Picking a crystal by formation energy from among crystals that contain silicon

The question here is which of 13 crystals that contain silicon has a formation energy of -1.7372 eV/atom, within 0.1000 eV/atom. We calculate the formation energy one candidate at a time with PBEsol in Quantum ESPRESSO.

We start from what earlier calculations tell us about the mean nearest-neighbour distance of each candidate:

<table>
<tr><th>candidate</th><th>structure</th><th>mean nearest-neighbour distance (Å)</th></tr>
<tr><td>Mn2Ni4AuSi</td><td>R-3m</td><td>2.380</td></tr>
<tr><td>Ti2NiSi6</td><td>Immm</td><td>2.449</td></tr>
<tr><td>ZrSiO4</td><td>F-43m</td><td>1.681</td></tr>
<tr><td>BeAg2SiO4</td><td>Pc</td><td>1.813</td></tr>
<tr><td>Mg4Si2GeSnN8</td><td>P1</td><td>1.868</td></tr>
<tr><td>ZrSi2Ge2C</td><td>Imm2</td><td>2.181</td></tr>
<tr><td>Zr3Si3N8</td><td>R3</td><td>1.808</td></tr>
<tr><td>ZrHfSi2</td><td>Pmc2_1</td><td>2.578</td></tr>
<tr><td>IrSi</td><td>CsCl type</td><td>2.578</td></tr>
<tr><td>SrHf2Si6PbO18</td><td>P312</td><td>1.730</td></tr>
<tr><td>SiGeO4</td><td>C2/m</td><td>1.807</td></tr>
<tr><td>Mn2ZnNi4Si</td><td>R-3m</td><td>2.403</td></tr>
<tr><td>Si5Ge3PbC3</td><td>P3m1</td><td>2.214</td></tr>
</table>

To choose the next candidate, we lean on earlier results for crystals that contain silicon, which show that those with a larger mean nearest-neighbour distance mostly have a higher formation energy. Starting with Mg4Si2GeSnN8, the formation energy is -0.9314 eV/atom. Too high. ZrSiO4, whose mean nearest-neighbour distance is 1.681 Å, is smaller in mean nearest-neighbour distance and gives -3.0493 eV/atom. A straight line through the two latest results crosses the target at a mean nearest-neighbour distance of about 1.797 Å. So we pick SiGeO4, with 1.807 Å, and get -2.2602 eV/atom. A straight line through the last two results puts the target at a mean nearest-neighbour distance of about 1.891 Å. Of the crystals left, BeAg2SiO4 comes closest with 1.813 Å, and it gives -1.7719 eV/atom. This is the one, so we stop the search here.